Adjustment of strain along [0001] under uniaxial stress to meet a volume per atom specification for K2LiOs2O6 (R-3)

Target: a volume per atom of 14.086 Å³ for K2LiOs2O6 (R-3), within 0.010 Å³. The setting varied is strain along [0001] under uniaxial stress, and the volume per atom is calculated with SevenNet-l3i5 using SevenNet 0.13.0. Only the following settings can be checked: -2.4, -1.6, -0.8 and 0 %.

Run 1 was made at 0 % and gave 14.116 Å³.
Current result: too high. It is known that stretching a crystal usually gives it more volume. That points to -0.8 %, which gives 14.050 Å³.
For the neighbouring settings -0.8 % and 0 %, the results sit on either side of 14.086 Å³, but neither lies within tolerance. The search closes here without a match. Nearest is 0 % at 14.116 Å³, and linear interpolation suggests about -0.36 %.